We sought the biaxial strain in the (100) plane at which Lu2Si2O7 (C2/m) had an in-plane stress of 5.612 GPa, within 0.600 GPa, and answered the question with PBEsol+D3(BJ) in SIESTA. Calculations could be performed at -3, -1.5, +1.5 and +3 %, and at these settings alone.

Starting at -1.5 %, the calculation gave -2.777 GPa. Because more stretching needs more tensile stress, and the value up to this point was too low, +3 % was taken as the next setting. It yielded 5.662 GPa. This result met the target of 5.612 GPa within the tolerance, which ended the search after two runs. Interpolating between the runs, exactly 5.612 GPa would have been reached at about +2.97 %.